### Target density for SiC (wurtzite): search over pressure

Task: find the pressure at which the density of SiC (wurtzite) reaches 3.378 g/cm³, within 0.010 g/cm³. Each run calculates the density with PBE in Quantum ESPRESSO. The available settings are 0, 5, 10 and 15 GPa. Runs at other settings are not possible.

Starting at 0 GPa, the result is 3.174 g/cm³. It is known that pressure raises the density. As the value so far is too low, 10 GPa is chosen next and yields 3.313 g/cm³. From a straight line through the last two results, the target lies near 14.7 GPa. At 15 GPa, the closest available setting, the result is 3.377 g/cm³. That is close enough to 3.378 g/cm³, and no further runs are made.